This entry tracks a search for the strain along [100] under uniaxial stress that brings the mean nearest-neighbour distance of Cu2SiS3 (Cmc2_1) to 2.1707 Å, within 0.0005 Å, using PBEsol calculations in the unnamed code. Calculations are available only at the following settings: -2, -1, 0, +1 and +2 %.

At 0 %, the starting point, the result is 2.1686 Å. The value so far is too low. Since stretching a crystal usually moves its atoms apart, the next setting to try is +1 %, which gives 2.1710 Å. That is close enough to the target of 2.1707 Å, and the search ends.